At which biaxial strain in the (0001) plane does the volume per atom of AlGa2In3P6 (P3m1) come to 23.2 Å³, within 0.1 Å³? This is determined here by calculations with GFN1-xTB, carried out in tblite. Runs can be performed at -2.4, -1.2, 0, +1.2 and +2.4 %, and at no settings in between.

At 0 %, the first calculation gives a value of 24.0 Å³.

At this point the result is too high. It is known that stretching a crystal usually gives it more volume. This points the search toward -2.4 %, where the value is 23.2 Å³. This meets the target of 23.2 Å³ within the tolerance, so the search stops after two runs.